At which pressure does the volume per atom of ZrRu (CsCl type) reach 16.290 Å³, to within 0.030 Å³? We answer this with WC calculations in GPAW. Keep in mind that runs can be done only at 0, 2, 4 and 8 GPa.

Starting at 4 GPa, we get 16.608 Å³.
Our value is too high. It is known that pressure lowers the volume per atom. Following that, we try 8 GPa and obtain 16.310 Å³.
The result lies within the tolerance, and the search is done after two runs.